Using PySCF with PBE0, 9 crystals that contain selenium are screened one at a time for a band gap of 1.7 eV, within 0.1 eV. Prior to the calculations, each structure was relaxed with PBE+D3(BJ). Already available for all candidates is the mean atomic mass, shown below.

| candidate | structure | mean atomic mass (u) |
|---|---|---|
| ZnSe | P4/nmm | 72.18 |
| TaSbSe5 | Pm | 99.65 |
| SiSe2 | Ibam | 62.01 |
| In4Te2SeS | P3m1 | 103.19 |
| Mo2SeS3 | P3m1 | 61.18 |
| MoSe2 | P6_3/mmc | 84.63 |
| MoSeS | P6_3mc | 68.99 |
| GaSe | P-6m2 | 74.35 |
| Sn2SeS3 | P3m1 | 68.76 |

Among crystals that contain selenium, a higher mean atomic mass has mostly gone with a smaller band gap in earlier results, and the search uses this as a guide. First up is SiSe2, at 3.0 eV. With the result too high, the search moves to MoSe2, whose mean atomic mass is 84.63 u, a higher value. It yields 1.9 eV. Too high. Moving to a higher mean atomic mass, the next candidate is TaSbSe5 (99.65 u), which gives 0.3 eV. After three runs, the search ends without a candidate. The guiding rule and the data collected place the required mean atomic mass between 84.63 u and 99.65 u, and no remaining untried candidate lies there. Closest result: MoSe2, with 1.9 eV.